Task: find, among 8 crystals that contain calcium, a crystal whose minimum direct gap is 1.56 eV (tolerance 0.20 eV). Method: PBE+D3, program: CP2K, one candidate per run. The crystal structures had been relaxed with PBEsol beforehand. For each candidate, the mean atomic mass is already available:

| candidate | structure | mean atomic mass (u) |
|---|---|---|
| BaCaGa4O8 | Imm2 | 42 |
| CaZn3O4 | R3m | 38 |
| CaZnCdO3 | P3m1 | 44 |
| CaClF | P4/nmm | 32 |
| CaCd2P2 | P-3m1 | 65 |
| CaLiAlF6 | P312 | 21 |
| SrCa3O4 | C2/m | 34 |
| Ca2Ga2HgO6 | R-3m | 47 |

Earlier results for crystals that contain calcium show that those with a higher mean atomic mass mostly have a smaller minimum direct gap. This guides the choice of the next candidate.

The search begins with CaZnCdO3, which gives 0.68 eV. The value is below the target. The next candidate, CaZn3O4, has a lower mean atomic mass of 38 u and yields 1.09 eV. A line through the last two points meets the target at a mean atomic mass of about 31 u. CaClF, with 32 u, lies closest and yields 5.63 eV. Fitting a straight line to the last two results gives a mean atomic mass of roughly 37 u. Of those left, SrCa3O4 (34 u) is nearest, and its value is 3.75 eV. The search ends without a match. From the results so far and the rule that guided the search, the wanted crystal should have a mean atomic mass between 34 u and 38 u, but none of the untried candidates falls in that interval. The closest result was that of CaZn3O4, at 1.09 eV.